At which strain along [110] under uniaxial stress does the density of states near the Fermi level of NdMn2Si2 (I4/mmm) reach 1.712 states/eV per atom, within 0.060 states/eV per atom? Calculations with PBEsol in VASP answer this. The calculations can be done at 0, +0.75, +1.5 and +2.25 % only.

The first run, at 0 %, gives 1.563 states/eV per atom. The search started from an extreme setting. That run gave a value that was too low. All remaining settings therefore lie on one side. The next choice was +1.5 %, which gave 1.565 states/eV per atom.

The last step went the right way but not far enough. So the next run is at +2.25 %, further on. It gives 1.846 states/eV per atom. The search ends without a match. The settings +1.5 % and +2.25 % are neighbours, and the target of 1.712 states/eV per atom lies between their results. Neither result is within the tolerance. The closest is +2.25 %, with 1.846 states/eV per atom. A straight line between the two results reaches the target at about +1.89 %.

The following table gives every run, in the order of calculation.

| strain (%) | DOS within 0.2 eV of the Fermi level (states/eV per atom) |
|---|---|
| 0 | 1.563 |
| 1.5 | 1.565 |
| 2.25 | 1.846 |